Task: find the pressure at which RbTe2Se6 (R-3m) has a lattice parameter a of 9.27 Å (tolerance 0.02 Å). Method: r2SCAN, in VASP. The admissible settings are 0, 1, 2 and 3 GPa, and no others.

First run, at 0 GPa: 9.54 Å. The value so far is too high. Since pressure usually shortens the lattice parameters, the next setting is 1 GPa, on the side this indicates. It gives 9.38 Å. By a straight line through the last two points, the target lies at about 1.7 GPa. Next run at 2 GPa, the nearest possible setting, gives 9.27 Å. This is close enough to the target, and the search ends here after three runs.